The task is to find, among 10 crystals that contain carbon, one with a maximum zone-centre phonon frequency without LO shift of 1895.75 cm⁻¹, give or take 50.00 cm⁻¹. Each candidate is calculated in turn with r2SCAN in VASP 6.6.1.

For each candidate, the mean nearest-neighbour distance comes from earlier calculations. They are listed below.

```
candidate          mean nearest-neighbour distance (Å)
TiVCN (P4/mmm)                                  2.0893
TiSi3C4 (Amm2)                                  1.9035
CdCN2 (R-3m)                                    1.5173
MgNi3C (Pm-3m)                                  2.0492
Cr2C (CdI2 type)                                1.9507
Nb2PbC (P6_3/mmc)                               2.4189
SrC2 (I4/mmm)                                   1.7630
Si7PbC8 (F-43m)                                 1.9060
TaVC2 (P4/mmm)                                  2.1671
HfNbC2 (P4/mmm)                                 2.2783
```

For crystals that contain carbon, the mean nearest-neighbour distance and the maximum zone-centre phonon frequency without LO shift tend to move in opposite directions. Earlier results show that a larger mean nearest-neighbour distance mostly means a lower maximum zone-centre phonon frequency without LO shift. The search follows that hint.

Starting with TiSi3C4, we get 827.71 cm⁻¹.

This is below the target. A candidate with a smaller mean nearest-neighbour distance should help, and CdCN2 has one, at 1.5173 Å. Its result is 2074.11 cm⁻¹.

The result is too high. The next pick is SrC2, with a larger mean nearest-neighbour distance of 1.7630 Å. It returns 1904.34 cm⁻¹.

It lies within the tolerance, so this is the crystal that was sought. The search took three runs.